For WSnO5 (Pm), the aim is to find the biaxial strain in the (001) plane at which the volume per atom comes to 13.2 Å³ within 0.1 Å³. Calculations with PBEsol, carried out in the unnamed plane-wave code, settle the matter. The calculations, however, can be carried out only at the settings -1.6, -0.8, 0, +0.8 and +1.6 %, and the answer must therefore be sought among these values.

Starting at 0 %, one obtains 13.6 Å³. It is known that stretching a crystal usually gives it more volume. With the current value too high, this fixes the side on which the search must continue, and the run with -0.8 % returned 13.4 Å³. The last two runs, joined by a straight line, suggest that the target is reached at about -1.60 %. We therefore take -1.6 %, the nearest setting, and obtain 13.2 Å³. With this value inside the tolerance, the search comes to an end.